At what number of layers does HfTeSe (P-3m1) have an electron affinity of 4.821 eV, to within 0.005 eV? I find out with calculations in GPAW, using r2SCAN+D3(BJ). The available settings are limited to 1, 2, 3 and 5 layers. No other settings can be run.

The run at 1 layer comes first and gives 4.727 eV. I began at an extreme setting, and the value came out too low. That leaves the settings on a single side, and of these I take 3 layers next. The result is 4.806 eV. The change was in the right direction but too small, so I take 5 layers next and obtain 4.820 eV. This is within the tolerance, so I stop here.